# Finding a wanted effective electron mass among crystals of three elements

My question here is which of 12 crystals of three elements reaches an effective electron mass of 0.209 mₑ, with a tolerance of 0.020 mₑ. I answered it by calculating candidates one after another with PBE+D3 in GPAW 26.7.0. The atomic positions and cell shapes are those obtained by an earlier relaxation with PBE+D3(BJ).

Earlier calculations provide the minimum direct gap of every candidate, and I collect them here.

| candidate | minimum direct gap (eV) |
|---|---|
| Ga6Se5S (Cm) | 0.9 |
| Ga2TeSe (P3m1) | 0.3 |
| AgAsBr4 (C2/m) | 1.1 |
| In2SbBr (Cm) | 0.4 |
| In6Se5S (Cm) | 0.4 |
| Ga4TeSe3 (P3m1) | 0.5 |
| CdHgCl4 (C2/m) | 2.7 |
| Ag3AuI4 (P3m1) | 1.0 |
| B6PN5 (P-6m2) | 0.5 |
| Al2SbBr (Cm) | 0.5 |
| GaIn2Se3 (Cm) | 0.4 |
| Ag4I3Cl (P3m1) | 1.1 |

My choice is guided by earlier results for crystals of three elements, in which those with a larger minimum direct gap mostly also show a larger effective electron mass.

I began with Ag4I3Cl, for which the effective electron mass comes out as 0.238 mₑ. As the value is too high, I went on to Ag3AuI4, whose minimum direct gap of 1.0 eV is smaller. The calculation gives 0.192 mₑ. This is the crystal I was looking for, so the search ends here, after two runs.